Search among crystals of two elements for a set density

Target: a density of 3.80 g/cm³, within 0.30 g/cm³, for one of 10 crystals of two elements. Calculations are done one at a time with PBE in Quantum ESPRESSO. The mean atomic mass, already known, is listed for each candidate:

```
candidate	mean atomic mass (u)
Ru2Ge3 (I4/mmm)	84.0
TlS (I4/mcm)	118.2
RbI (CsCl type)	106.2
TiAl (R-3m)	37.4
Ta3C2 (R3m)	113.4
V2Mo (cubic Laves)	65.9
NbAs2 (C2/m)	80.9
PtSn4 (Ccce)	134.0
Ta2Al (P4_2/mnm)	129.6
FeNi2 (cubic Laves)	57.7
```

Guide for the choice: in earlier results for crystals of two elements, mean atomic mass and density mostly rise together.

Beginning with V2Mo gives 7.65 g/cm³. Since the value is too high, a crystal with a lower mean atomic mass is chosen next. This is TiAl, with 37.4 u, and it gives 3.70 g/cm³. This is the crystal that was looked for, so the search stops here.